This section follows a search for the biaxial strain in the (001) plane at which the maximum zone-centre phonon frequency without LO shift of HfTiO4 (I-4m2) equals 687.6 cm⁻¹ within 4.0 cm⁻¹, using PBEsol in Quantum ESPRESSO 7.5. The calculations can only be run at the following settings: -2.4, -1.6, -0.8 and 0 %.

The first run, at 0 %, gives 680.9 cm⁻¹. Since the first run, made at the end of the range, gave a value that was too low, every setting that could raise it lies on the same side. We take -0.8 % next and find 698.5 cm⁻¹. No setting meets the tolerance. The target of 687.6 cm⁻¹ falls between the results for the neighbouring settings -0.8 % and 0 %, and there is no setting between these two to try. Of the two, 0 % comes closer, giving 680.9 cm⁻¹. Interpolating linearly, we would expect the target near -0.30 %.